**Search for a target band gap among sheets that contain zirconium**

Using PBE in CP2K, the band gap is calculated for candidates from a set of 11 sheets that contain zirconium, one after another, until one reaches 0.365 eV within 0.040 eV. The table below lists the mean nearest-neighbour distance of each candidate, taken from earlier calculations.

```json
[
  {"candidate": "Zr4BrN4Cl3", "mean nearest-neighbour distance (Å)": 2.33},
  {"candidate": "ZrTe5", "mean nearest-neighbour distance (Å)": 2.93},
  {"candidate": "ZrHf3TeSe7", "mean nearest-neighbour distance (Å)": 2.70},
  {"candidate": "ZrSnTe4", "mean nearest-neighbour distance (Å)": 2.94},
  {"candidate": "ZrMoSe4", "mean nearest-neighbour distance (Å)": 2.62},
  {"candidate": "ZrTi3TeSe7", "mean nearest-neighbour distance (Å)": 2.59},
  {"candidate": "ZrSnSe4", "mean nearest-neighbour distance (Å)": 2.73},
  {"candidate": "Zr2Hf2TeSe3S4", "mean nearest-neighbour distance (Å)": 2.61},
  {"candidate": "Zr2TiSe3S3", "mean nearest-neighbour distance (Å)": 2.53},
  {"candidate": "ZrSnS4", "mean nearest-neighbour distance (Å)": 2.58},
  {"candidate": "ZrPtSeS3", "mean nearest-neighbour distance (Å)": 2.46}
]
```

Among sheets that contain zirconium, a larger mean nearest-neighbour distance has mostly gone with a smaller band gap in earlier results, and the search makes use of this.

The first calculation is made for ZrTe5 and yields 0.000 eV. Because the last result is too low, the search moves to a crystal with a smaller mean nearest-neighbour distance, namely ZrSnSe4 (2.73 Å). The result is 0.000 eV. The value falls short of the target. The next choice is ZrMoSe4, which has a smaller mean nearest-neighbour distance of 2.62 Å, and the calculation gives 0.000 eV. This is too low, so the next candidate should have a smaller mean nearest-neighbour distance: Zr2TiSe3S3, with 2.53 Å. It gives 0.371 eV. Since this result is within the tolerance of the target value, the search among the candidates is complete.